### Which of the crystals of space group R3m that contain tellurium had the wanted density of states near the Fermi level

To find which of 12 crystals of space group R3m that contain tellurium reached a density of states near the Fermi level of 0.193 states/eV per atom, within 0.030 states/eV per atom, candidates were calculated singly with r2SCAN+D3(BJ) in VASP 6.6.1. For each candidate, the volume per atom was known from previous calculations. These values are collected in the following table.

```
candidate   volume per atom (Å³)
GaAgTeSe                    25.3
GaAuTeSe                    25.3
NbTe2                       26.8
GaBiSb2Te6                  31.7
In3SbTe6                    31.6
SnTeS                       26.7
GaSbTe2Se                   28.1
AlBiSb2Te6                  31.8
NbTeS                       23.2
TiTe2                       27.5
PdPtTeS                     19.8
Ga3SbTe6                    28.2
```

The choice of candidates drew on a pattern seen earlier in crystals of space group R3m that contain tellurium: where the volume per atom was larger, the density of states near the Fermi level was mostly lower. The calculation for TiTe2, the first candidate, gave 0.541 states/eV per atom. Since the value was above the target, In3SbTe6 was tried next, with a larger volume per atom of 31.6 Å³. The result was 0.196 states/eV per atom. That was close enough to 0.193 states/eV per atom, so this crystal was the one the search had been looking for. It took two runs.